**Selecting from crystals that contain zinc by Debye temperature**

Using PBE+D3(BJ) in CP2K, we calculate the Debye temperature of 9 crystals that contain zinc one at a time until one reaches 263.7 K, within 8.0 K.

Each candidate has already had its volume per atom calculated, and these earlier results are summarised below.

| candidate | structure | volume per atom (Å³) |
|---|---|---|
| ZnTe | wurtzite | 28.54 |
| Mg4ZnSe5 | I4/m | 20.21 |
| ZnO | wurtzite | 12.16 |
| ZnSe | wurtzite | 22.87 |
| ZnHgSe2 | P3m1 | 26.15 |
| ZnHgS2 | P6_3mc | 22.65 |
| ZnGeN2 | R3m | 11.84 |
| ZnS | wurtzite | 19.56 |
| LaZnCu | Imm2 | 20.53 |

Since earlier results for crystals that contain zinc show that a larger volume per atom mostly comes with a lower Debye temperature, we choose the next candidate with this in mind. ZnO is calculated first, and its Debye temperature is 388.7 K. That is too high, so the next candidate should have a larger volume per atom: ZnS, with 19.56 Å³, which gives 345.5 K. Since the result is above the target, we turn to a crystal with a larger volume per atom, namely ZnSe (22.87 Å³). It gives 265.2 K. This is the crystal we were looking for, so the search ends here after three runs.